From 12 crystals that contain lead, a crystal is to be identified whose mean nearest-neighbour distance is 2.546 Å, within 0.030 Å. The mean nearest-neighbour distance is obtained one candidate at a time from rSCAN calculations in GPAW 26.7.0.

The candidates are listed below together with their known mean atomic mass.

| candidate | structure | mean atomic mass (u) |
|---|---|---|
| HgPbS2 | P3m1 | 118.0 |
| Cu2PbS2 | I4/mmm | 79.7 |
| ZrAl2PbO6 | I-42m | 44.8 |
| PbSe | rock salt | 143.1 |
| CdPbS2 | P3m1 | 95.9 |
| PbBi | WC type | 208.1 |
| CdPbSe2 | P3m1 | 119.4 |
| PbF2 | fluorite | 81.7 |
| AlPbS2F | P4/mmm | 63.5 |
| PbS | rock salt | 119.6 |
| MgZn2Pb3Te6 | P3m1 | 128.5 |
| Sr3PbO | Pm-3m | 97.2 |

Among crystals that contain lead, a higher mean atomic mass has in earlier results mostly gone with a larger mean nearest-neighbour distance, and the search is guided accordingly.

The search begins with CdPbSe2. Its mean nearest-neighbour distance is calculated to be 2.723 Å. The value is too high. Taking Sr3PbO next, whose mean atomic mass is 97.2 u and thus lower, gives 2.800 Å. The value for Sr3PbO departs from the target, contrary to expectation from the mean atomic mass. Other factors evidently play a part. The search proceeds. To lower the result, the search moves to a lower mean atomic mass: AlPbS2F, with 63.5 u, gives 2.328 Å. A straight line through the last two results puts the target at a mean atomic mass of about 79.1 u. Of the crystals left, Cu2PbS2 comes nearest, with 79.7 u. It gives 2.544 Å. This crystal therefore satisfies the condition, and the search ends after four runs.